### Search among crystals of three elements for a chosen band gap

Which of 11 crystals of three elements has a band gap of 2.307 eV, within 0.200 eV? The band gap is calculated for one candidate at a time with G0W0@PBE in VASP. The crystal structures had been relaxed with PBEsol before these calculations.

For all candidates, the mean atomic mass is known in advance. It is listed here.

```
candidate	mean atomic mass (u)
SnSiO4 (Pmn2_1)	35.13
TiSi2O6 (I4/mmm)	22.23
TiCoBi (half-Heusler)	105.26
TiGeO4 (P6_3mc)	30.75
Li2CN2 (I4/mmm)	10.78
AlGa3O6 (R3)	33.21
NaNO2 (Imm2)	17.25
GeSnS4 (I-4)	53.26
MgPbS2 (Pmmn)	73.91
Ca2BrCl3 (P-6m2)	44.40
AlPO4 (I-4)	20.33
```

Among crystals of three elements, those with a higher mean atomic mass mostly have a smaller band gap. The search uses this as a guide. The search starts with AlGa3O6. The result is 5.396 eV. The result is above the target. The next candidate should have a higher mean atomic mass. MgPbS2, at 73.91 u, gives 1.689 eV. The result is below the target. The next candidate should have a lower mean atomic mass. GeSnS4, at 53.26 u, gives 3.210 eV. Search closed without a match after three runs. The results so far and the search rule put the wanted mean atomic mass between 53.26 u and 73.91 u. No untried candidate has a mean atomic mass in that interval. The closest result was that of MgPbS2, at 1.689 eV.